At which biaxial strain in the (001) plane does the volume per atom of NbMoN2 (Pmm2) come to 10.47 Å³, within 0.03 Å³? This is found out here by a series of calculations with optB88-vdW, carried out in VASP. Calculations can be run only at the following settings: -3.6, -2.4, -1.2 and 0 %.

At -2.4 %, the first run gives 10.32 Å³. The result obtained so far is too low. This can be corrected by using the fact that stretching a crystal usually gives it more volume. On that basis -1.2 % is chosen, giving 10.49 Å³. The required accuracy has been reached, and the search is finished with two runs. When the results of the runs are interpolated, a setting of about -1.34 % is found for exactly 10.47 Å³.